# Selecting a crystal from crystals that contain tungsten by its formation energy

To find the crystal among 12 crystals that contain tungsten whose formation energy is -0.608 eV/atom, within 0.080 eV/atom, the candidates were calculated one by one with the unnamed plane-wave code at the r2SCAN+rVV10 level. Earlier calculations provide the mean nearest-neighbour distance of all the candidates, and these values are collected in the following table.

<table>
<tr><th>candidate</th><th>structure</th><th>mean nearest-neighbour distance (Å)</th></tr>
<tr><td>WO3</td><td>P6/mmm</td><td>1.8975</td></tr>
<tr><td>Pd4W</td><td>I4/m</td><td>2.7052</td></tr>
<tr><td>Ag2WSe4</td><td>I-42m</td><td>2.4391</td></tr>
<tr><td>WMoSe4</td><td>P-6m2</td><td>2.5290</td></tr>
<tr><td>NbWSe3S</td><td>Pmm2</td><td>2.5006</td></tr>
<tr><td>Ta2WTe2Se2S2</td><td>P3m1</td><td>2.5910</td></tr>
<tr><td>Li2WGeO6</td><td>P4/m</td><td>1.9689</td></tr>
<tr><td>WTe2</td><td>P6_3/mmc</td><td>2.7226</td></tr>
<tr><td>PtWS4</td><td>P2/m</td><td>2.3998</td></tr>
<tr><td>WMoTeS3</td><td>P2_1/m</td><td>2.4532</td></tr>
<tr><td>RuWN</td><td>P4/nmm</td><td>2.2978</td></tr>
<tr><td>WSnTe4</td><td>P3m1</td><td>2.8341</td></tr>
</table>

Since earlier results for crystals that contain tungsten show that a larger mean nearest-neighbour distance generally comes with a higher formation energy, this was used as a guide in the search. Starting with Pd4W, the formation energy comes out as -0.087 eV/atom. Since the result is too high, I chose a crystal with a smaller mean nearest-neighbour distance next, namely NbWSe3S (2.5006 Å), and it gives -0.882 eV/atom. Drawing a straight line through the last two results, the target would be reached at a mean nearest-neighbour distance of about 2.5711 Å, so the nearest remaining candidate, Ta2WTe2Se2S2 (2.5910 Å), was calculated next and gives -0.654 eV/atom. Since this result lies within the tolerance, this crystal is the one being looked for, and the search was complete after three runs.